AM05 calculations in SIESTA, done one candidate at a time, are used to find which of 13 crystals of four elements has an effective hole mass within 0.060 mₑ of 5.359 mₑ. The crystal structures used here had been relaxed beforehand with PBEsol.

For each candidate, the band gap is available from earlier calculations:

| candidate | structure | band gap (eV) |
|---|---|---|
| ZrTiPb2O6 | P4/mmm | 1.7 |
| KYCdAs2 | Cmc2_1 | 0.7 |
| RbKAs2F12 | P-1 | 5.1 |
| YSc3InN5 | R3m | 0.4 |
| SrSn2PbO6 | I-42m | 1.4 |
| Mg3Cd3Se2S4 | Cm | 0.6 |
| Ba10P5Br4Cl | R-3m | 1.4 |
| MgTiBi2S6 | R3 | 0.8 |
| Ge2PNO | Cc | 2.2 |
| Sr2NbGaO6 | P4/mmm | 0.7 |
| AlGa6As4P3 | R3m | 1.1 |
| KYHf2O6 | I-42m | 4.0 |
| TiSnPb2O6 | P4/mmm | 1.8 |

We can use a trend from earlier results for crystals of four elements: those with a larger band gap mostly show a larger effective hole mass.

Starting with Ba10P5Br4Cl, we obtain 1.771 mₑ. The result lies below the target, so we pick RbKAs2F12, whose band gap of 5.1 eV is larger. Its result is 5.385 mₑ. This crystal therefore meets the target of 5.359 mₑ, and the search is complete.